The question was at which biaxial strain in the (0001) plane the volume per atom of Li4NCl (R-3m) reached 12.418 Å³, within 0.020 Å³. It was answered with PBEsol calculations in Quantum ESPRESSO. Runs were available for -1, -0.5, 0, +0.5 and +1 %, and only for these.

The first run, at 0 %, gave 12.318 Å³.

The value so far was too low. Because stretching a crystal usually gives it more volume, the next run used +0.5 %, which gave 12.416 Å³. Since this met the target within the tolerance, the search was complete after two runs.